The question is which of the 14 crystals of three elements reaches an electronic permittivity of 8.72 within 0.20. Each candidate gets its own calculation with r2SCAN+D3(BJ)-ATM in the unnamed code. Earlier calculations give the minimum direct gap for each candidate. They are listed below.

```
candidate                  minimum direct gap (eV)
TaCu3S4 (P-43m)                               2.53
Zn3CdS4 (P-43m)                               2.34
CsTaO3 (cubic perovskite)                     2.27
TiZnO3 (R-3)                                  3.51
Sc4InN5 (I4/m)                                1.83
LiTaO3 (R3c)                                  4.41
K3TaO8 (I-42m)                                4.15
AlGaSe5 (I-4)                                 2.09
Al3AsP2 (P3m1)                                2.92
Ca4Bi2O (I4/mmm)                              1.46
BaZrO3 (I4/mcm)                               3.76
NbAlO4 (Pbcn)                                 3.33
YCuO2 (P6_3/mmc)                              3.02
NaYO2 (R-3m)                                  5.25
```

Earlier results on crystals of three elements give a trend. Where the minimum direct gap is larger, the electronic permittivity is mostly lower. The choice of candidate follows it.

1. First comes NbAlO4, with an electronic permittivity of 5.01.
2. That is too low. The next candidate has a smaller minimum direct gap. It is Ca4Bi2O, at 1.46 eV, and it gives 8.69.

This is the crystal that was sought. The search ends.